# Determination of the biaxial strain in the (001) plane that yields a prescribed mean nearest-neighbour distance in Na2S (antifluorite)

At which biaxial strain in the (001) plane does the mean nearest-neighbour distance of Na2S (antifluorite) come to 2.8297 Å, within 0.0030 Å? This is determined below with PET-OMAD-S in UPET. The settings considered here are restricted to -2, -1, 0, +1 and +2 %.

A first calculation at 0 % gives 2.8178 Å. It is known that stretching a crystal usually moves its atoms apart. With the current value too low, the calculation was therefore repeated at +1 %, which yielded 2.8307 Å. The result is therefore sufficiently close to the target of 2.8297 Å, and no further runs were needed.